Selection by band gap among crystals of space group C2/m

Among 10 crystals of space group C2/m, the one with a band gap of 0.43 eV, within 0.02 eV, is sought. Candidates are calculated one after another with PBE, using VASP 6.6.1. Values of formation energy from earlier calculations are available for all candidates and are given below.

| candidate | formation energy (eV/atom) |
|---|---|
| Sr4NbBiO8 | -2.479 |
| MnPd | -0.126 |
| Co2NiPdPt2 | -0.054 |
| Pb12TeSeS10 | -0.522 |
| PtMoPb2H12 | 0.325 |
| Zr4Fe3Mo5 | -0.127 |
| YSc4AlN6 | -1.653 |
| Ti8Si5Ge3 | -0.494 |
| CsLiAu2S2 | -0.777 |
| MnFeS2O8 | -1.341 |

Among crystals of space group C2/m, earlier calculations indicate that those with a higher formation energy generally have a smaller band gap, and the selection was made on this basis.

YSc4AlN6 is calculated first and gives 0.23 eV. Since the result is too low, Sr4NbBiO8 is chosen next for its lower formation energy of -2.479 eV/atom. Its calculated value is 0.43 eV. Its value lies within the tolerance, and it is thus the crystal sought.